Our aim is to find the share of Ga replaced by Al at which Ga8SbP7 (Cm) has a bulk modulus of 76.3 GPa, within 0.6 GPa. To this end we carry out a series of SevenNet-0 calculations in SevenNet. We should keep in mind that runs are possible only at 12.5, 62.5, 75 and 100 %.

We begin at 12.5 %, where the calculation yields 70.5 GPa.

A value that is too low at an end of the range tells us which way to go, since settings exist on one side only. The next step is 62.5 %, and this run gives 76.3 GPa.

The result therefore lies close enough to the target of 76.3 GPa, and we stop after two runs.